Finding the biaxial strain in the (100) plane that gives WMo (Cmmm) the wanted Fermi velocity

The aim is to find the biaxial strain in the (100) plane at which WMo (Cmmm) reaches a Fermi velocity of 7.72 ×10⁵ m/s, to within 0.02 ×10⁵ m/s. We use r2SCAN calculations, run in VASP. The workflow supports runs at 0, +0.8, +1.6 and +2.4 % and at no other settings.

Our first run is at 0 % and gives 8.14 ×10⁵ m/s. A first run at the outermost setting gave a value that was too high. The only way to go from there is toward the other end, so we tried +0.8 % next and got 8.05 ×10⁵ m/s. The direction was right, the distance too short. A run further along at +1.6 % gives 7.90 ×10⁵ m/s. The linear estimate from the last two runs is about +2.56 %. The nearest setting we can use is +2.4 %, and it gives 7.71 ×10⁵ m/s. With that, the result is within the tolerance and the search is done.